The question is which of 10 crystals of three elements has a minimum direct gap of 1.0 eV, within 0.2 eV. The minimum direct gap is calculated with HSE06@PBE in GPAW, one candidate at a time. Before these calculations, each structure was relaxed with r2SCAN.

Already known for all of them, the mean atomic mass is shown in the following table.

| candidate | structure | mean atomic mass (u) |
|---|---|---|
| ZrHfO4 | I4_1/a | 55.62 |
| SiBi12O20 | I23 | 86.54 |
| GaSb4As5 | Cm | 93.14 |
| SrClF | P4/nmm | 47.36 |
| InTlS2 | I4/mcm | 95.83 |
| Ge3Te2Se | P-3m1 | 92.01 |
| GaAlAs2 | Pmn2_1 | 61.64 |
| Cd3TeSe2 | Cmc2_1 | 103.80 |
| W3MoO12 | I4mm | 52.47 |
| ZrHfO4 | Cmmm | 55.62 |

Among crystals of three elements, a higher mean atomic mass has generally gone together with a smaller minimum direct gap in earlier results, which helps to decide which candidate to try.

The calculation for ZrHfO4 (Cmmm), the first candidate, yields a minimum direct gap of 5.6 eV. The value is too high, which points to a higher mean atomic mass. The next choice, InTlS2 at 95.83 u, yields 1.4 eV. A straight line through the last two results puts the target at a mean atomic mass of about 99.66 u. Of the candidates left, Cd3TeSe2 comes nearest, at 103.80 u, and gives 0.9 eV. The value is close enough to the target of 1.0 eV, so the search ends with this crystal.